## Which of the crystals of space group P-4m2 has the wanted minimum optical phonon frequency

Calculations with PET-MAD-S 1.6+D3(BJ) in UPET 0.3.1 are used, one candidate at a time, to find which of 15 crystals of space group P-4m2 reaches a minimum optical phonon frequency of 72.7 cm⁻¹, allowing 5.0 cm⁻¹. What is known beforehand is the mean atomic mass of each candidate, as given below.

| candidate | mean atomic mass (u) |
|---|---|
| Zn2SeS | 60 |
| ZnPbTe2 | 132 |
| GaAlN2 | 31 |
| ZnCdTe2 | 108 |
| Cd2SeS | 84 |
| CdHgI4 | 137 |
| Ba2Zr2N3F3 | 56 |
| MgZnCl4 | 39 |
| Zn2TeSe | 84 |
| MgZnTe2 | 86 |
| GePbC2 | 76 |
| Hg2SeS | 128 |
| ZnHgS2 | 83 |
| Mg2SeS | 40 |
| HgZnTe2 | 130 |

Within crystals of space group P-4m2, previous results suggest that a higher mean atomic mass usually comes with a lower minimum optical phonon frequency, so the mean atomic mass serves as a guide.

The search opens with Ba2Zr2N3F3, for which the result is 15.5 cm⁻¹. Since the result lies below the target, the next candidate should have a lower mean atomic mass. The crystal GaAlN2, with 31 u, gives 263.9 cm⁻¹. Since the result lies above the target, the next candidate should have a higher mean atomic mass. The crystal Mg2SeS, with 40 u, gives 107.4 cm⁻¹. The search ends here without a match. Taken together, the results so far and the rule that guided the search place the mean atomic mass of the wanted crystal between 40 u and 56 u, yet none of the untried candidates falls in that range. The closest value found was that of Mg2SeS, at 107.4 cm⁻¹.